To find the strain along [1-100] under uniaxial stress that brings the Debye temperature of ScAlN2 (R3m) to 592.9 K (within 1.0 K), a series of PBEsol calculations was run in Quantum ESPRESSO. Runs are available only at -1.6, -0.8, 0, +0.8 and +1.6 %.

Starting at +0.8 % yields 596.3 K. Since the value is too high and the direction is not yet known, a second run was made at +1.6 %. It gives 597.5 K. From the last two points, a linear estimate places the target at about −1.47 %. The run at −1.6 %, the closest setting, returns 575.6 K. Since the results at −1.6 % and +0.8 % bracket the target, the next run is at 0 %, which lies between them. Result: 593.3 K. That is within tolerance of the target, so the search stops here. Between the runs, interpolation puts exactly 592.9 K at about −0.036 %.